Using WC in SIESTA, we calculate the maximum zone-centre phonon frequency without LO shift of 12 crystals of two elements one after another until one reaches 157 cm⁻¹ within 30 cm⁻¹.

The following table gives the mean nearest-neighbour distance of each candidate as obtained in earlier calculations.

| candidate | structure | mean nearest-neighbour distance (Å) |
|---|---|---|
| LiC6 | P6/mmm | 1.582 |
| Ge3N4 | P6_3/m | 1.851 |
| Zn2Ge | antifluorite | 2.574 |
| NiW | P4/mmm | 2.634 |
| Zn2Si | antifluorite | 2.521 |
| GaFe3 | Cu3Au type | 2.558 |
| SrS | rock salt | 2.992 |
| NiSi2 | fluorite | 2.345 |
| SnPb | Pmma | 2.901 |
| MgRu | P4/mmm | 2.710 |
| RhBi | NiAs type | 2.792 |
| PbTe | rock salt | 3.234 |

For crystals of two elements, earlier results link a larger mean nearest-neighbour distance to a lower maximum zone-centre phonon frequency without LO shift in most cases, which directs the search.

For NiSi2, the first candidate, we obtain a maximum zone-centre phonon frequency without LO shift of 334 cm⁻¹. To bring the value down, we select GaFe3, whose mean nearest-neighbour distance of 2.558 Å is larger, and obtain 294 cm⁻¹. This is too high, so we turn to a crystal with a larger mean nearest-neighbour distance: MgRu, with 2.710 Å, gives 306 cm⁻¹. The calculation for MgRu runs against the rule of thumb and moves away from the target, so factors besides mean nearest-neighbour distance play a role. We continue. Being above the target, this points to a crystal with a larger mean nearest-neighbour distance, and SnPb, at 2.901 Å, yields 167 cm⁻¹. This crystal therefore matches the target of 157 cm⁻¹, and the search stops after four runs.